## Choice of biaxial strain in the (100) plane for a required volume per atom in Na2CO3 (C2/m)

For Na2CO3 (C2/m), which biaxial strain in the (100) plane gives a volume per atom of 12.561 Å³ within 0.040 Å³? Calculations with MACE-MPA-0 in MACE 0.3.16 answer this. The run grid is fixed at 0, +1.2, +2.4 and +3.6 %. Points between these settings cannot be run.

We begin at +3.6 % and get 12.877 Å³. Current result: too high. From physics, stretching a crystal usually gives it more volume. So the search moves to +2.4 %. Result: 12.655 Å³. Moving the right way, but not yet there. Next run: +1.2 %. It gives 12.444 Å³. The search ends without a match. +1.2 % and +2.4 % are neighbours, and their results bracket 12.561 Å³. Both miss the tolerance. The closest is +2.4 % at 12.655 Å³. Linear interpolation puts the target near +1.9 %.

The table gives every run described above, in order of execution.

| strain (%) | volume per atom (Å³) |
|---|---|
| 3.6 | 12.877 |
| 2.4 | 12.655 |
| 1.2 | 12.444 |